The band gap of crystals that contain yttrium and the choice of a suitable crystal

Among 13 crystals that contain yttrium, one is sought whose band gap equals 1.6 eV within 0.2 eV. The candidates are calculated one after the other with r2SCAN in VASP 6.6.1. The structures entering these calculations were taken from an earlier relaxation with PBEsol. The table below lists the mean atomic mass of each candidate, which is already known.

```
candidate         structure  mean atomic mass (u)
YPtSb          half-Heusler                   135
KYF4                   R-3m                    34
YAlGa2N4               P3m1                    39
Y2CuS4               I4/mmm                    53
Y3GaN4                P-4m2                    49
YGa3In2N6              P31m                    51
Y2TiGeO6                R32                    39
La2YScO6               Amm2                    51
Y2Sc4AlN7              I4mm                    34
YRu2Si2              I4/mmm                    69
YAl2Ru3              P6/mmm                    74
YCrO3      cubic perovskite                    38
YTaSi2               Pmc2_1                    82
```

The choice is guided by earlier results for crystals that contain yttrium: where the mean atomic mass is higher, the band gap mostly takes a smaller value. The first candidate is Y2CuS4, whose band gap comes out as 0.0 eV. The result lies below the target. The next choice is therefore KYF4, whose mean atomic mass of 34 u is lower. Its result is 8.0 eV. The last two results, joined by a straight line, point to a mean atomic mass of about 49 u. The nearest candidate left is Y3GaN4 (49 u), which gives 1.5 eV. This lies within the tolerance, and the crystal is accordingly the one sought.